## Tuning the mean nearest-neighbour distance of InBiSb4Te9 (single layer) by biaxial strain in its plane

The workflow varies the biaxial strain in its plane for InBiSb4Te9 (single layer). It stops when the calculated mean nearest-neighbour distance is within 0.0020 Å of 3.0014 Å. All runs use PET-MAD-S 1.6 in UPET. Runs are possible only at the following settings: -1.6, -0.8, 0, +0.8 and +1.6 %.

A first calculation is made at −1.6 %. It returns 2.9850 Å. The value so far is too low. Since stretching a crystal usually moves its atoms apart, the next setting is taken from the side this points to. That setting is −0.8 %. It gives 2.9933 Å. The linear estimate through the two latest points is −0.02 %. Rounded to an available setting, this is 0 %. The calculation there gives 3.0012 Å. The result is close enough to the target. The search finishes after three runs.